Task: among 13 crystals of two elements, find one with a maximum zone-centre phonon frequency without LO shift of 842 cm⁻¹, within 30 cm⁻¹. Method: MACE-MPA-0. Program: MACE. One candidate per run.

The mean nearest-neighbour distance of every candidate is known from earlier calculations:

```
candidate   structure  mean nearest-neighbour distance (Å)
Ge3Sb4           P31c                                2.715
Nb8Sn          I4/mmm                                2.846
Si3N4           Fd-3m                                1.823
ZrCo        CsCl type                                2.766
MoB4             Immm                                1.896
PdAs2            Pa-3                                2.480
CaIn3      Cu3Au type                                3.345
V7Cu           I4/mmm                                2.547
La3In      Cu3Au type                                3.589
Mn2W         P6_3/mmc                                2.462
TaP4             C2/c                                2.261
NbC          P6_3/mmc                                2.130
Co9Cu            Amm2                                2.478
```

The choice uses a trend seen before in crystals of two elements. Crystals of this kind with a larger mean nearest-neighbour distance mostly have a lower maximum zone-centre phonon frequency without LO shift. First candidate: ZrCo. Its maximum zone-centre phonon frequency without LO shift comes out at 129 cm⁻¹. The result is too low. Next is a crystal with a smaller mean nearest-neighbour distance: Si3N4, with 1.823 Å. It gives 939 cm⁻¹. A straight line through the last two results puts the target at a mean nearest-neighbour distance of about 1.936 Å. Of the candidates left, MoB4 comes nearest with 1.896 Å, and it gives 829 cm⁻¹. It meets the target of 842 cm⁻¹ within the tolerance. The search stops after three runs.